### A worked example: screening single layers by ionisation energy

Our goal is a crystal with an ionisation energy of 6.232 eV, within 0.070 eV, chosen from 12 single layers. The calculations use RPBE in Quantum ESPRESSO, and we run them for one candidate at a time. The atomic positions and cell shapes come from an earlier relaxation with PBEsol.

Here are the candidates together with their band gaps, taken from earlier calculations.

| candidate | band gap (eV) |
|---|---|
| Bi2Se3 | 0.98 |
| SnSb2Te4 | 0.63 |
| GeSb2Te4 | 0.76 |
| ZrHf2Se6 | 0.47 |
| PbSb2Te4 | 0.82 |
| Zr2Hf4Se7S5 | 0.71 |
| In2Se3 | 0.54 |
| Sb2Se3 | 0.61 |
| InS | 2.09 |
| GaInS2 | 2.23 |
| GaS | 2.64 |
| ZrHf2S6 | 1.21 |

Among single layers, a larger band gap mostly goes together with a higher ionisation energy, as earlier results show. This gives us a useful hint for choosing the next candidate.

First we take PbSb2Te4, for which the ionisation energy is 4.907 eV.

Since the value is too low, a crystal with a larger band gap is chosen next. This is InS, with 2.09 eV, and it gives 6.350 eV.

Since the value exceeds the target, the next candidate should have a smaller band gap. The calculation for ZrHf2S6, whose band gap is 1.21 eV, gives 6.282 eV.

Because this result is within the tolerance, this crystal is the one we were looking for.